# Exercise: choosing among germanium-doped crystals by substitution energy

Problem: 12 germanium-doped crystals are candidates for a substitution energy of 0.965 eV, within 0.070 eV. We calculate them one by one with PET-OMat-S in UPET 0.3.1. From earlier calculations, the candidates have the following values of distance to the site's neighbours.

| candidate | crystal structure | defect | mean distance to neighbours (Å) |
|---|---|---|---|
| Al4C3 | R-3m | Ge-doped, cell of 28 atoms | 2.011 |
| FeCo2Si | Heusler | Ge-doped, cell of 32 atoms | 2.476 |
| Al2In2SbP3 | Pm | Ge-doped, cell of 32 atoms | 2.530 |
| In2SbP | P3m1 | Ge-doped, +0.5% biaxial strain in the (0001) plane, cell of 36 atoms | 2.627 |
| CoSi | P2_13 | Ge-doped, cell of 32 atoms | 2.578 |
| Mg3P2 | Ia-3 | Ge-doped, cell of 40 atoms | 2.624 |
| Sc4Ir7Si6 | Im-3m | Ge-doped, cell of 34 atoms | 2.584 |
| In7As4P3 | R3 | Ge-doped, cell of 28 atoms | 2.632 |
| Ga5InAs3P3 | Pm | Ge-doped, cell of 24 atoms | 2.475 |
| GaAlSb2 | R3m | Ge-doped, cell of 28 atoms | 2.723 |
| RbKAl2F8 | Cmmm | Ge-doped, cell of 24 atoms | 1.986 |
| TiNb2MoSi8 | C222 | Ge-doped, cell of 24 atoms | 2.863 |

For germanium-doped crystals, earlier results show that those with a larger distance to the site's neighbours mostly have a lower substitution energy, so the choice follows distance to the site's neighbours.

Calculating Ge-doped In2SbP first yields a substitution energy of 0.398 eV. The result is below the target, so we move to a smaller distance to the site's neighbours and take Ge-doped Al2In2SbP3, at 2.530 Å. Result: 1.365 eV. By a straight line through the last two points, the target needs a distance to the site's neighbours near 2.570 Å. Ge-doped CoSi, with 2.578 Å, is closest among the rest and yields 0.994 eV. This is the crystal sought, found after three runs.